At which biaxial strain in the (001) plane does the mean nearest-neighbour distance of LaNiHgSi (Cmmm) come to 2.6124 Å, within 0.0020 Å? PET-OMat-S calculations in UPET were used to find out. Runs were restricted to -1, 0, +1 and +2 %.

The starting point was -1 %. The result was 2.5831 Å.

It was known that stretching a crystal usually moves its atoms apart. As the current value was too low, the search moved to +1 %, which gave 2.6043 Å.

A straight-line estimate through the last two results gave roughly +1.8 %. Rounded to the nearest available setting, +2 %, this yielded 2.6137 Å.

The tolerance was met, and the search ended here.